I have 11 crystals of space group I2_12_12_1 to choose from, and I want one with a bulk modulus of 179.7 GPa within 3.0 GPa. I compute the bulk modulus for one candidate at a time, with PET-OMat-S in UPET 0.3.1. The table below gives the volume per atom of each candidate, as known from earlier calculations.

```
candidate   volume per atom (Å³)
GeSn2C                     21.91
AlGaAsN                    16.30
MgSnBiP                    31.23
AlGaPN                     15.31
InCuTeS                    26.17
SiC                        11.18
MgSnAsP                    27.02
AlGa3Sb2P2                 25.22
MgSiSbAs                   27.30
ZnGeSbP                    24.82
MgSnSbP                    30.17
```

To choose the next candidate, I relied on earlier results for crystals of space group I2_12_12_1: in these, a larger volume per atom mostly comes with a lower bulk modulus. First I calculated AlGaAsN, and the bulk modulus is 101.5 GPa. The value is too low. So the next pick is SiC, whose volume per atom is smaller, at 11.18 Å³. It gives 178.8 GPa. I therefore ended the search here, since this is the crystal I set out to find.